# Screening of crystals of space group C2 for a chosen minimum direct gap

Goal: a minimum direct gap of 3.833 eV (tolerance 0.200 eV) among 10 crystals of space group C2. Method: PBEsol in the unnamed plane-wave code, one candidate per run.

The table below gives the volume per atom of each candidate, taken from earlier calculations.

| candidate | volume per atom (Å³) |
|---|---|
| AlGaAg2As2I2 | 28.15 |
| Na3LiNb4O12 | 13.47 |
| GeC3O8 | 8.86 |
| Mg3Si2GeP6 | 21.03 |
| SnC3O8 | 9.41 |
| Al2In2S5O | 17.75 |
| SiC3O8 | 8.63 |
| Cu3PSe2S2 | 18.30 |
| ZrSi5Ge6 | 22.51 |
| LuScSi2O7 | 11.93 |

To choose among the candidates, I rely on earlier results for crystals of space group C2, which show that those with a larger volume per atom mostly have a smaller minimum direct gap.

I began with Cu3PSe2S2, whose minimum direct gap I calculated as 0.425 eV. Since the value falls short of the target, I took SiC3O8, whose volume per atom is smaller at 8.63 Å³. The result was 6.709 eV. A straight line through the last two results puts the target at a volume per atom of about 13.06 Å³. Of the remaining candidates, Na3LiNb4O12 comes nearest (13.47 Å³), and it gave 3.879 eV. This crystal is the one I was looking for.